### The strain along [1-100] under uniaxial stress at which SiO2 (P6_3/mmc) attains a chosen volume per atom

We ask at which strain along [1-100] under uniaxial stress the volume per atom of SiO2 (P6_3/mmc) reaches 17.098 Å³, within 0.009 Å³, and answer this with MACE-MPA-0 calculations in MACE. Runs are available at -3, -2, -1 and 0 % and at no other settings.

A first run at 0 % returns 17.290 Å³.
The value so far is too high. Since stretching a crystal usually gives it more volume, the next run moved to −2 %, which gave 17.167 Å³.
Following a straight line through the two most recent runs, we expect the target around −3.1 %. At −3 %, the nearest available setting, we obtain 17.101 Å³.
That result lies within the tolerance, and no further runs were needed. The search took three runs in total.